Among 11 crystals of space group P6_3/mmc, which one reaches a density of 4.643 g/cm³, within 0.300 g/cm³? Calculations with r2SCAN+SOC in the unnamed code go through them one at a time.

The table below gives the known mean atomic mass of each candidate.

\begin{tabular}{lr}
\hline
candidate & mean atomic mass (u) \\
\hline
ZnWN2 & 69 \\
Ni3Sn & 74 \\
VIr3 & 157 \\
Ti2AlN & 34 \\
LuAl3 & 64 \\
Ti2SiN & 34 \\
Sc2GaC & 43 \\
Ni3Ge & 62 \\
LiAuSe & 94 \\
Li3Mg & 11 \\
Zr3Al3C5 & 38 \\
\hline
\end{tabular}

Previous results for crystals of space group P6_3/mmc point to a simple pattern. Where the mean atomic mass is higher, the density is mostly higher as well, and the search follows that.

First up is LuAl3, which gives 5.799 g/cm³. That is too high, so a crystal with a lower mean atomic mass is next: Ni3Ge, whose mean atomic mass is 62 u. It gives 9.361 g/cm³. Contrary to the rule of thumb, Ni3Ge moved the result away from the target. Other factors besides mean atomic mass are at work, so the search continues. With the result too high, Ti2AlN follows, having a lower mean atomic mass of 34 u. It gives 4.345 g/cm³. So Ti2AlN is the match, at 4.345 g/cm³, found after three runs.